The task is to find which of 10 crystals that contain titanium has a formation energy of -0.487 eV/atom, within 0.100 eV/atom. We calculate the formation energy one candidate at a time with PBE in GPAW 26.7.0. Earlier calculations supply the volume per atom for every candidate. The table collects these values.

| candidate | structure | volume per atom (Å³) |
|---|---|---|
| Lu3TiH8 | Pm-3m | 9.6 |
| TiNbGe | P3m1 | 17.5 |
| TiNbGe4 | Amm2 | 16.6 |
| TiNb5N6 | Cmmm | 10.6 |
| TiAl2W | I4/mmm | 15.6 |
| TiN | NiAs type | 9.6 |
| Sr3Ti2SnO9 | P4/mmm | 12.8 |
| TiSb | NiAs type | 22.1 |
| BaTiH2Se2 | Pmm2 | 17.2 |
| Ba2TiMoO6 | Fm-3m | 13.3 |

Earlier results show a trend within crystals that contain titanium. A larger volume per atom mostly comes with a higher formation energy, which points to the next candidate.

1. We start with Sr3Ti2SnO9, which gives -2.795 eV/atom.
2. Too low. The next choice is TiSb, with a larger volume per atom of 22.1 Å³, and it returns -0.474 eV/atom.

That result matches the target within the tolerance, and this crystal is the one the search looks for.